Selection of crystals that contain gallium by maximum zone-centre phonon frequency without LO shift

Among 8 crystals that contain gallium, one is sought whose maximum zone-centre phonon frequency without LO shift lies within 10.00 cm⁻¹ of 368.90 cm⁻¹. Candidates are calculated one after the other, using vdW-DF-C09 in SIESTA. For each candidate, the volume per atom is known from earlier calculations. The values follow.

| candidate | structure | volume per atom (Å³) |
|---|---|---|
| AlGa2P3 | Imm2 | 20.759 |
| AlGaIn2Sb4 | Amm2 | 32.224 |
| GaSbTe2Se | R3m | 27.554 |
| SrGa2P2 | P6_3/mmc | 22.310 |
| GaS | P6_3/mmc | 21.559 |
| Sc2GaN3 | P-3m1 | 10.691 |
| GaInCu2O4 | P-3m1 | 12.472 |
| AlGaSe5 | I-4 | 24.153 |

The choice is guided by earlier results for crystals that contain gallium. In these, a larger volume per atom mostly comes with a lower maximum zone-centre phonon frequency without LO shift. The first candidate is AlGa2P3. Its maximum zone-centre phonon frequency without LO shift comes out at 436.03 cm⁻¹. Above the target. The search turns to SrGa2P2, whose volume per atom is 22.310 Å³, a larger value. Its result is 315.27 cm⁻¹. A linear estimate from the last two results gives a volume per atom of about 21.621 Å³. The closest remaining candidate is GaS, at 21.559 Å³. The result is 363.42 cm⁻¹. This crystal is the one sought. The search ends.